This search goes through 10 crystals of two elements to find one whose effective electron mass is 0.13 mₑ, within 0.02 mₑ. Candidates are run one at a time with HSE06 in the unnamed plane-wave code. The following table gives the minimum direct gap for each candidate, as obtained in earlier calculations.

| candidate | structure | minimum direct gap (eV) |
|---|---|---|
| Mg2C | antifluorite | 2.3 |
| MgSe | zinc blende | 3.6 |
| SiO2 | C222_1 | 7.4 |
| ZnS | R3m | 3.3 |
| ZnSe | R3m | 2.4 |
| SiS2 | C222_1 | 3.8 |
| ZnTe | R3m | 2.2 |
| SiS2 | I-42d | 4.4 |
| ZnS | zinc blende | 3.3 |
| GeSe2 | I-42d | 2.8 |

Earlier results for crystals of two elements show that those with a larger minimum direct gap mostly have a larger effective electron mass. This guides which candidate to try next.

Our first calculation, for ZnS (zinc blende), gives an effective electron mass of 0.20 mₑ.

Since the value is too high, we pick ZnSe, whose minimum direct gap is smaller at 2.4 eV. The calculation gives 0.13 mₑ.

This is the crystal the search was looking for.